# Screening crystals that contain tungsten by formation energy

Which of 10 crystals that contain tungsten has a formation energy of -0.82 eV/atom, within 0.02 eV/atom? We calculate the formation energy for one candidate at a time with rVV10 in the unnamed code. Each candidate comes with a known mean atomic mass, as listed below.

\begin{tabular}{lr}
\hline
candidate & mean atomic mass (u) \\
\hline
WTeSe (P-3m1) & 130.1 \\
VWTe3S (P3m1) & 108.3 \\
WSnS4 (P-6m2) & 71.8 \\
Re2W2Te7Se (P3m1) & 142.7 \\
VW3Se2S6 (P3m1) & 79.4 \\
Ti2WSe6 (C2/m) & 83.7 \\
ReWSeS3 (P3m1) & 90.9 \\
WGeSe2S2 (Cm) & 79.8 \\
Re2WTe2Se2S2 (P3m1) & 114.8 \\
W2Sn2Te3SeS4 (P3m1) & 99.6 \\
\hline
\end{tabular}

Previous results for crystals that contain tungsten point to a simple trend, in which those with a higher mean atomic mass mostly also have a higher formation energy. The choice of candidates follows this trend.

1. The first candidate is Re2W2Te7Se, and its formation energy comes out as 0.12 eV/atom.
2. Too high, so we move to a lower mean atomic mass and try VW3Se2S6 (79.4 u). Its result is -0.82 eV/atom.

This is the crystal we were looking for, and the search ends here.